At which pressure would the Fermi velocity of Mg2CdAg (Heusler) come to 13.197 ×10⁵ m/s, within 0.010 ×10⁵ m/s? This was determined by PBE calculations in Elk. All structures used here had been relaxed beforehand with PBEsol. Runs were possible only at the following settings: 0, 2, 4 and 8 GPa.

Starting at 0 GPa, the calculated value was 12.900 ×10⁵ m/s. A value that was too low came from the first run, which had used the setting at the end of the range. The search therefore continued with 2 GPa on the only side left, and this run gave 13.000 ×10⁵ m/s. A linear estimate from the last two runs put the target at about 5.9 GPa, so the next run was made at the nearest available setting, 4 GPa. It gave 13.080 ×10⁵ m/s. Following a straight line through the last two points, the target was expected at about 6.9 GPa. The next run, at 8 GPa, gave 13.200 ×10⁵ m/s. This met the tolerance, and no further runs were needed. In total, four runs were made.